# A target longitudinal speed of sound among crystals that contain carbon

The goal is a crystal with a longitudinal speed of sound of 8.35 km/s, within 0.20 km/s. The candidates are 14 crystals that contain carbon. We compute them one after another with PBE in VASP.

The following table gives the known mean atomic mass for all candidates.

| candidate | structure | mean atomic mass (u) |
|---|---|---|
| Sc3AlC | Pm-3m | 34.8 |
| WSiC2 | P6_3mc | 59.0 |
| TiWC2 | P4/mmm | 63.9 |
| SiC | rock salt | 20.0 |
| TaCrC2 | P4/mmm | 64.2 |
| Ta2SeC | P-6m2 | 113.2 |
| Ta2WCN2 | Amm2 | 97.6 |
| Si7C | I-42m | 26.1 |
| Ti3TaC4 | Pm-3m | 46.6 |
| WC | wurtzite | 97.9 |
| Si3SnC4 | R3m | 31.4 |
| Nb4CN3 | Pm-3m | 53.2 |
| WC | rock salt | 97.9 |
| La3AlC | Pm-3m | 91.1 |

Among crystals that contain carbon, those with a higher mean atomic mass mostly have a lower longitudinal speed of sound, according to earlier results. The search uses this trend.

TiWC2 is calculated first. The result is 7.66 km/s. This falls short of the target. The next candidate has a lower mean atomic mass. We choose Nb4CN3, with 53.2 u, which yields 7.94 km/s. We draw a straight line through the last two results. It places the target near a mean atomic mass of 37.5 u. The nearest remaining candidate, Sc3AlC at 34.8 u, gives 8.22 km/s. It matches 8.35 km/s within the tolerance. The search ends after three runs.